This record asks which of 9 crystals that contain arsenic has a band gap of 0.870 eV, to within 0.030 eV. The band gap is calculated for one candidate at a time with AM05 in Quantum ESPRESSO 7.5. Before these calculations, all geometries had been optimised using PBEsol.

Each candidate's mean atomic mass, known in advance, is as follows.

```
candidate,mean atomic mass (u)
In4AsP3 (Cm),78.4
In3As2P (Imm2),87.5
AlGa5As6 (Cm),68.8
Al3As2P (Imm2),43.6
Li3As (P6_3/mmc),23.9
BaAg2As2 (I4/mmm),100.6
MgAuAs (P6_3mc),98.7
Ga3As2P (Imm2),65.0
AlIn3As2P2 (Cm),72.9
```

Earlier results for crystals that contain arsenic show that those with a higher mean atomic mass mostly have a smaller band gap, and this guided the choice of candidates.

The first candidate is AlGa5As6, with a band gap of 0.572 eV.

With the result too low, the next choice is Ga3As2P, which has a lower mean atomic mass (65.0 u). The calculation gives 0.870 eV.

That matches 0.870 eV closely enough, so the search stops after two runs.